At which strain along [0001] under uniaxial stress does the density of states near the Fermi level of In3Co2Au3 (P3m1) come to 0.713 states/eV per atom, within 0.004 states/eV per atom? Runs with LDA in GPAW were made to find out. Before these calculations, the structures had been relaxed with rVV10. Runs were possible only at the following settings: -3, -1.5, 0, +1.5 and +3 %.

The first run, at 0 %, gave 0.689 states/eV per atom. The value was too low. With only one run, the direction was unknown, so a second run followed at -3 %, giving 0.652 states/eV per atom.

A linear estimate from the last two runs put the target at about +1.9 %. The run was made at +1.5 %, the nearest available, and gave 0.711 states/eV per atom. This was within the tolerance, and the search ended after three runs.

The runs were made in the following order.

| strain (%) | DOS within 0.2 eV of the Fermi level (states/eV per atom) |
|---|---|
| 0 | 0.689 |
| -3 | 0.652 |
| 1.5 | 0.711 |